Finding the strain along [110] under uniaxial stress that gives Ni2Pt (I4/mmm) a chosen density

We ask at which strain along [110] under uniaxial stress the density of Ni2Pt (I4/mmm) reaches 13.672 g/cm³ within 0.005 g/cm³, and answer this with PBE calculations in VASP. We compute this quantity only at -1.6, -0.8, 0, +0.8 and +1.6 %.

The first run, at 0 %, gives 13.698 g/cm³.

Because stretching a crystal usually lowers its density and the present value is too high, we choose +0.8 % as the next setting. It gives 13.674 g/cm³. The result meets the tolerance, and no further runs are needed.